The question is at which strain along [0001] under uniaxial stress the mean nearest-neighbour distance of Zr (hcp) reaches 3.200 Å, within 0.001 Å. This can be answered with calculations using PBE in VASP. Runs can be set up at -0.5, 0, +0.5 and +1 %, but not at any setting other than these.

At 0 % the result is 3.191 Å. The value so far is too low. Since stretching a crystal usually moves its atoms apart, the next setting to try is +0.5 %, which gives 3.200 Å. That is within tolerance of the target, so the search stops here.